We are given 16 crystals that contain antimony and wish to find one whose minimum direct gap lies within 0.100 eV of 2.543 eV. The minimum direct gap is computed for a single candidate at a time, with HSE06 in the unnamed code. The crystal structures had been relaxed beforehand with PBE.

The table lists the candidates together with their mean atomic masses, which are already known.

```
candidate           mean atomic mass (u)
Ga3In2Sb5 (C2)                    104.76
Sr2GaSbO6 (P4/mmm)                 46.27
Ca4Sb2O (I4/mmm)                   59.98
Na3SbSe4 (I-43m)                   63.33
Al2SbAs (P3m1)                     62.66
PbSbClO2 (Cmcm)                    79.28
GaPb2SbO6 (P4/mmm)                 70.19
Al6BiSb5 (P-4m2)                   81.64
AlSb (wurtzite)                    74.37
GaAlSb2 (R3m)                      85.06
Li4CuAgSb2 (R3m)                   55.34
Al2GaBiSb4 (P-4m2)                102.46
AuSbO2 (R-3m)                      87.68
Mg4Sb2O9 (P-3c1)                   32.32
Cd2Sb2O7 (C2/m)                    52.76
KSbO3 (R-3)                        41.77
```

For crystals that contain antimony, earlier results indicate that the minimum direct gap is mostly smaller where the mean atomic mass is higher. We let this steer the search.

For the first candidate, Ca4Sb2O, we obtain a minimum direct gap of 1.915 eV. To bring the value up, we move to Sr2GaSbO6, whose mean atomic mass of 46.27 u is lower. Its result is 2.518 eV. This crystal is therefore the one we wanted, found after two runs.